# Which of the fluorine-doped crystals that contain oxygen has the desired substitution energy?

Which of 12 fluorine-doped crystals that contain oxygen has a substitution energy of 0.562 eV, within 0.100 eV? To find out, the substitution energy is calculated for one candidate at a time with PBEsol in the unnamed code. Earlier calculations give the change in volume per atom of each candidate, and these values are listed in the table below.

| candidate | crystal structure | defect | change in volume (%) |
|---|---|---|---|
| Ba3HfTi2O9 | Cmm2 | F-doped, cell of 30 atoms | -0.260 |
| Y2CO | R-3m | F-doped, cell of 28 atoms | 0.666 |
| Li3AsO4 | Pmn2_1 | F-doped, cell of 32 atoms | 1.688 |
| LiNbO3 | R-3 | F-doped, cell of 40 atoms | 0.452 |
| K6Si2O7 | P2_1/c | F-doped, cell of 30 atoms | 5.214 |
| MgO | rock salt | F-doped, cell of 32 atoms | 3.501 |
| MgCr2O4 | I4_1/amd | F-doped, cell of 28 atoms | 1.490 |
| Ca2PtO4 | Pbam | F-doped, cell of 28 atoms | 1.496 |
| TaSbO5 | Pm | F-doped, cell of 28 atoms | 1.671 |
| IrO2 | P4_2/mnm | F-doped, cell of 24 atoms | 1.102 |
| Si3GeO8 | Cmmm | F-doped, cell of 48 atoms | 1.825 |
| ZrTiPb2O6 | Pmm2 | F-doped, cell of 40 atoms | 0.269 |

Earlier results for fluorine-doped crystals that contain oxygen show that those with a larger change in volume per atom mostly have a higher substitution energy as well. This trend guides the choice of which candidate to try next.

For the first candidate, F-doped Y2CO, the substitution energy is found to be 0.336 eV. Because the last value is too low, the next candidate should have a larger change in volume per atom. F-doped IrO2, at 1.102 %, is chosen and yields 0.591 eV. Because this result meets the target of 0.562 eV within the tolerance, this crystal is the one the search was after.